We want the volume per atom of NbCuO3 (R-3c) to be 11.28 Å³, give or take 0.02 Å³. The setting we change is the biaxial strain in the (0001) plane. Each run is a PBE calculation in Quantum ESPRESSO. The calculations can be done at -2, -1, 0, +1 and +2 %. No other settings are available.

First run: at +2 %, we get 11.47 Å³.

The last value was too high. Since stretching a crystal usually gives it more volume, the right move is toward +1 %. The result there is 11.38 Å³.

A straight line through the last two points meets the target at roughly -0.1 %. So we try 0 % next. The result is 11.28 Å³.

This is close enough to the target of 11.28 Å³, and we stop after three runs.